Here we want to know what share of Ga replaced by Al brings the mean nearest-neighbour distance of GaCuO2 (R-3m) to 1.855 Å, within a tolerance of 0.001 Å. Each step is a calculation with LDA using Quantum ESPRESSO. In this tutorial, the only settings we can run are 0, 33.3, 66.7 and 100 %.

To begin, a run at 100 % yields 1.848 Å.

The first run already used a setting at the end of the range, and its value came out too low. That leaves only the settings on one side of it, so the next run uses 66.7 %. It gives 1.851 Å.

A straight line through the last two runs reaches the target at about 22 %. The nearest available setting is 33.3 %, which gives 1.855 Å.

We are now within the tolerance, which ends the search after three runs.